# Identifying a crystal with a specified Debye temperature among crystals that contain zinc

A search was undertaken among 17 crystals that contain zinc for a Debye temperature of 470.45 K, within 10.00 K. Candidates are treated individually, with CHGNet 0.3.0 in the chgnet package. For each candidate, the mean nearest-neighbour distance has been determined in earlier calculations. These values are as follows.

| candidate | structure | mean nearest-neighbour distance (Å) |
|---|---|---|
| ZnCdCo4O8 | F-43m | 1.9545 |
| ZnPt3 | Cu3Au type | 2.7815 |
| Zn2CdO3 | Cmc2_1 | 2.0408 |
| ZnAl2O4 | spinel | 1.9386 |
| ZnTeO4 | P2/c | 1.9460 |
| TiZn3NiSiO8 | R3m | 1.8529 |
| LiZnAs | half-Heusler | 2.5884 |
| HfZn2 | cubic Laves | 2.7511 |
| ZnCu2GeS4 | I-42m | 2.3009 |
| Zn2SeS | P-4m2 | 2.3959 |
| CaZn5 | P6/mmm | 2.7111 |
| ZnGeP2 | I-42d | 2.3713 |
| MgZn2O3 | P3m1 | 1.9970 |
| LiZnP | half-Heusler | 2.4821 |
| ZnSnN2 | P3m1 | 2.0588 |
| MgZnMo2O8 | P2 | 1.8927 |
| ZnCoO2 | Cm | 1.9988 |

Among crystals that contain zinc, earlier results indicate that a larger mean nearest-neighbour distance mostly goes with a lower Debye temperature. The selection of candidates is guided accordingly. The first candidate is LiZnP, whose Debye temperature comes out as 252.33 K. The last result is too low, so a crystal with a smaller mean nearest-neighbour distance was taken next: MgZnMo2O8, with a mean nearest-neighbour distance of 1.8927 Å. It gave 336.61 K. Because the result is too low, a candidate with a smaller mean nearest-neighbour distance followed, namely TiZn3NiSiO8 with 1.8529 Å. The calculated value is 469.80 K. The result matches the target of 470.45 K, so this is the crystal that was looked for.